## Screening crystals of space group P3m1 for a given effective hole mass

Target: effective hole mass = 0.36 mₑ ± 0.02 mₑ. Candidates: 11 crystals of space group P3m1. Method: LDA in SIESTA 5.4.2, one candidate per run.

The table lists the minimum direct gap of each candidate as obtained in earlier calculations.

| candidate | minimum direct gap (eV) |
|---|---|
| Mg5Hg3SeS7 | 0.75 |
| MgZnHgS3 | 1.00 |
| Cd4Pb2SeS5 | 1.24 |
| In3BN4 | 0.30 |
| Al2Ga5InS8 | 1.52 |
| Al2GaP3 | 1.68 |
| AlGaSbAs | 0.35 |
| GaIn3Se2S2 | 0.36 |
| Mg2PI | 1.19 |
| Zn4Te2SeS | 0.48 |
| Al5GaN6 | 3.85 |

Earlier results for crystals of space group P3m1 show that those with a larger minimum direct gap mostly have a larger effective hole mass. This guides the choice of the next candidate. Starting with Al2Ga5InS8, the calculated effective hole mass is 0.46 mₑ. The value is above the target, which calls for a smaller minimum direct gap. Mg2PI, at 1.19 eV, gives 0.44 mₑ. Since the value lies above the target, MgZnHgS3 is chosen for its smaller minimum direct gap of 1.00 eV. It yields 0.40 mₑ. Too high. Next: Mg5Hg3SeS7, with a smaller minimum direct gap (0.75 eV). Result: 0.36 mₑ. This is the crystal sought. The search is complete after four runs.